# Strain along a shortest lattice vector under uniaxial stress needed for a given ionisation energy in ZrHfSiGeTe8 (single layer)

Which strain along a shortest lattice vector under uniaxial stress gives ZrHfSiGeTe8 (single layer) an ionisation energy of 4.42 eV, to within 0.01 eV? optB88-vdW runs in CP2K settle this. The geometries come from a prior relaxation with PBE. Runs are possible only at the following settings: -1, 0, +1 and +2 %.

The search starts at +2 %, which gives 4.44 eV. An extreme setting was tried first, and its value is too high. The search therefore moves to the remaining side, starting with +1 %, which yields 4.37 eV. The target 4.42 eV lies between the results of the neighbouring settings +1 % and +2 %, yet both miss the tolerance. Closest: +2 %, giving 4.44 eV. Linear interpolation puts the target at about +1.7 %.